This section follows a search among 9 crystals of three elements for an effective hole mass of 0.43 mₑ, within 0.04 mₑ, in which the candidates are calculated one at a time with vdW-DF3-opt2 in Quantum ESPRESSO.

The table below gives the minimum direct gap of every candidate, taken from earlier calculations.

```
candidate         minimum direct gap (eV)
AlGeTe3 (P-31m)                      0.95
MgSc2Se4 (R-3m)                      1.85
ZnMoO4 (I4_1/a)                      1.75
Ge3Te2Se (P3m1)                      0.64
Ge2As2O (Cmc2_1)                     0.71
ZnSn3O4 (Amm2)                       1.99
Zn2BeS3 (Imm2)                       2.79
SiPb2O4 (I4/mmm)                     2.14
Si5SnN8 (I-4)                        3.34
```

Previous calculations on crystals of three elements indicate that the effective hole mass is mostly larger where the minimum direct gap is larger. This relation, limited to crystals of three elements, is used to choose the next candidate.

The first candidate is Si5SnN8, whose effective hole mass comes out as 1.34 mₑ.

The value is above the target, and the next candidate is therefore Zn2BeS3, whose minimum direct gap of 2.79 eV is smaller. Its result is 0.45 mₑ.

The value lies within the tolerance, so this is the crystal the search was meant to find.